Target: a volume per atom of 10.86 Å³, within 0.02 Å³, for Al2Ga2SnO8 (C2/m). Setting varied: biaxial strain in the (001) plane. Method: PBEsol in VASP 6.6.1. Only the settings -1, 0, +1 and +2 % can be computed.

At +2 %, the first run yields 11.32 Å³. The current value is too high, and stretching a crystal usually gives it more volume. This points to +1 % as the next setting. It gives 11.17 Å³. The linear estimate from the last two runs is about -1.1 %. The closest setting available is -1 %, which gives 10.87 Å³. That result meets the target of 10.86 Å³ within the tolerance. The search stops after three runs.